# The mean nearest-neighbour distance of GaP (zinc blende) as a function of thickness of a film with (110) faces

Using Quantum ESPRESSO 7.5 with PBE, we search for the thickness of a film with (110) faces giving GaP (zinc blende) a mean nearest-neighbour distance of 2.305 Å, within 0.003 Å. Only the settings 3.9, 7.8, 11.7 and 15.6 Å are available for runs.

First, at 7.8 Å: 2.357 Å. The value is above the target. With only one point, the direction is unclear, so we try 11.7 Å and get 2.362 Å. Wrong direction. We switch to 3.9 Å on the other side and get 2.306 Å. This lies within the tolerance of the target, so the search ends after three runs.